This search looks among 10 crystals of four elements for one with an elastic constant C13 of 84.2 GPa, within 3.0 GPa. Candidates are calculated one by one with PET-OMAD-S in UPET 0.3.1.

The table below shows the volume per atom for each candidate. The values come from earlier calculations.

| candidate | structure | volume per atom (Å³) |
|---|---|---|
| Cs2InAuCl6 | P4/mmm | 28.39 |
| Mg2ZnCd4Se7 | R3m | 26.73 |
| SrHf2W2S6 | P4/mmm | 19.24 |
| Ga3BiSbP | P3m1 | 26.47 |
| SrCd2AsP | P4mm | 27.12 |
| Ga3In4BSb8 | P3m1 | 29.88 |
| Ga3InB2N6 | P3m1 | 10.15 |
| NbMoCN | P3m1 | 10.45 |
| Si2GeSnC2 | I-4m2 | 15.25 |
| Cs2SnPbCl6 | P4/mmm | 34.47 |

Earlier results for crystals of four elements show a trend. Those with a larger volume per atom mostly have a lower elastic constant C13. We use this to guide the choice.

First, NbMoCN is calculated. The result is 168.7 GPa.

The result is above the target. The next choice is Ga3BiSbP, with a larger volume per atom of 26.47 Å³. It gives 29.6 GPa.

By a linear estimate, the target needs a volume per atom of about 20.18 Å³. Among the remaining crystals, SrHf2W2S6 is closest at 19.24 Å³. Its result is 51.4 GPa.

This is under the target. Next is Si2GeSnC2, with a smaller volume per atom of 15.25 Å³. The result is 94.0 GPa.

The search ends without a match. From the results so far and the search rule, the wanted crystal should have a volume per atom between 15.25 Å³ and 19.24 Å³. No untried candidate lies in that range. The closest result was that of Si2GeSnC2, at 94.0 GPa.